We have 12 arsenic-doped crystals to choose from. We want one with a change in volume per atom of 1.3 %, give or take 0.1 %. Each candidate is calculated in turn with PBE in VASP 6.6.1.

Earlier calculations give the distance to the site's neighbours of each candidate. Here they are.

```
candidate,crystal structure,defect,mean distance to neighbours (Å)
PdSe2,Pa-3,"As-doped, cell of 24 atoms",2.5389
Ir3WO8,Cmmm,"As-doped, cell of 24 atoms",2.2187
NiGe,Pnma,"As-doped, cell of 32 atoms",2.4263
PbTe,rock salt,"As-doped, cell of 32 atoms",3.0896
ZnCdSeS,P3m1,"As-doped, cell of 32 atoms",2.5566
PdBi,NiAs type,"As-doped, cell of 32 atoms",2.6756
Zn5HgSe3S3,P3m1,"As-doped, cell of 36 atoms",2.5206
Cd3Hg2Te5,R3m,"As-doped, cell of 30 atoms",2.6249
Si3Ge,P3m1,"As-doped, cell of 36 atoms",2.4839
Pd4SiGe,P-6,"As-doped, cell of 36 atoms",2.6376
Si4GeC3,P-43m,"As-doped, cell of 32 atoms",2.2558
B2TeS2,I4_1md,"As-doped, cell of 30 atoms",2.1138
```

Earlier results give us a rule of thumb for arsenic-doped crystals. When the distance to the site's neighbours is larger, the change in volume per atom is mostly smaller. This guides which candidate we try.

Our first calculation is for As-doped Si3Ge. It gives 0.4 %. Too low. The next candidate should have a smaller distance to the site's neighbours. We choose As-doped Si4GeC3, whose distance to the site's neighbours is 2.2558 Å, and get -0.6 %. The rule of thumb fails for As-doped Si4GeC3. Its result is further from the target. Other things matter besides the distance to the site's neighbours. We go on. We are below the target. So we look for a smaller distance to the site's neighbours. As-doped B2TeS2, at 2.1138 Å, gives 1.3 %. This is the crystal we were looking for.